Goal: the pressure at which the minimum direct gap of Na2NbNO6 (R32) reaches 1.917 eV, within 0.020 eV. Calculations with PBEsol in VASP answer this. At present, runs can be done only at 0, 2.5, 5, 7.5 and 10 GPa.

We start at 0 GPa and obtain 2.132 eV. Since the first run, at an extreme setting, came out too high, settings on only one side are left. Next: 5 GPa, giving 1.915 eV. The result meets the target of 1.917 eV within tolerance, and the search is complete. By interpolation, the value would be exactly 1.917 eV at about 4.95 GPa.